This search looks for a crystal with a band gap of 0.649 eV, within 0.020 eV, among 8 crystals that contain selenium. Each candidate in turn gets an evGW0@PBEsol calculation in VASP. All calculations use structures relaxed beforehand with r2SCAN+rVV10.

The mean atomic mass of each candidate is already known and appears in the table below.

```
candidate         mean atomic mass (u)
Ge2TeSe (Pmn2_1)                  88.0
Mo2Te2SeS (P3m1)                  93.0
Sn2TeSe (Pmn2_1)                 111.0
Ge7SnSe8 (Cm)                     78.7
MoSe2 (P6_3/mmc)                  84.6
Ge5Sn3Se8 (Cm)                    84.4
GeSe (Pnma)                       75.8
Pb2TeSe (Pmn2_1)                 155.2
```

For crystals that contain selenium, earlier results indicate that the mean atomic mass and the band gap mostly move in opposite directions. The search therefore picks candidates by their mean atomic mass. The first candidate is Mo2Te2SeS, with a band gap of 0.677 eV. This is too high, so the next candidate has a higher mean atomic mass: Sn2TeSe, at 111.0 u. It gives 0.658 eV. With this result, the crystal matches the target, and the search finishes.